## Search among crystals that contain zinc for a crystal with a prescribed minimum direct gap

The aim was to identify, among 11 crystals that contain zinc, a crystal whose minimum direct gap equals 4.5 eV to within 0.1 eV. Calculations at the PBE level were run with GPAW for one candidate at a time.

The mean nearest-neighbour distance of each candidate is known from earlier calculations and is listed below.

\begin{tabular}{lr}
\hline
candidate & mean nearest-neighbour distance (Å) \\
\hline
ZnSe (P4\_2/mnm) & 2.46 \\
ZnCO3 (R-3c) & 1.46 \\
Zn2SiO4 (I-42d) & 1.76 \\
Mg5ZnO6 (C2/m) & 2.12 \\
ZnHg2Pb3Te6 (P3m1) & 2.91 \\
Zn2Hg2SeS3 (P3m1) & 2.45 \\
Zn2Pb2Se3S (Pm) & 2.62 \\
KZn4PO3 (P-6m2) & 2.10 \\
ZnTe (P3m1) & 2.67 \\
SrYTaZnO6 (F-43m) & 2.15 \\
Zn5SnS6 (P3m1) & 2.38 \\
\hline
\end{tabular}

Earlier results for crystals that contain zinc show that those with a larger mean nearest-neighbour distance mostly have a smaller minimum direct gap. This is used to guide the choice of candidates.

For Mg5ZnO6, calculated first, the result was 3.5 eV. A result below the target was obtained, so Zn2SiO4 was selected, having a smaller mean nearest-neighbour distance of 1.76 Å. The calculation gave 2.7 eV. The result for Zn2SiO4 moved away from the target, contrary to the rule of thumb. The mean nearest-neighbour distance is therefore not the only factor, and the search was continued. Since the last result was too low, a candidate with a smaller mean nearest-neighbour distance was taken. For ZnCO3 (1.46 Å), 4.5 eV was obtained. This crystal meets the tolerance and is recorded as the result of the search, which required three runs.